## Setting the lattice parameter a of La4N2O3 (P-6m2) by varying the pressure

The pressure at which the lattice parameter a of La4N2O3 (P-6m2) reaches 7.2502 Å, within 0.0050 Å, is sought by calculations with PBE in VASP 6.6.1. Calculations are available for 0, 1.5, 3 and 4.5 GPa only.

At 0 GPa, the first run yields 7.3118 Å. It is known that pressure usually shortens the lattice parameters. As the current value is too high, 3 GPa is run next and gives 7.2473 Å. With this, the tolerance is satisfied. In total, two runs were made.